This search asks at which biaxial strain in the (0001) plane Al2O3 (R-3c) reaches a band gap of 5.8 eV, within 0.1 eV. CP2K 2026.2 with PBE+D3 supplies the values. Only the settings -2, -1, 0, +1 and +2 % are available for a run, and the search stays within them.

The search begins at 0 %, which gives 6.0 eV. We need a second point, because the value is too high and one run does not show the way. At +1 % we get 5.7 eV. The search ends here, since the result matches 5.8 eV within the tolerance. The runs suggest, by interpolation, that exactly 5.8 eV lies at about +0.67 %.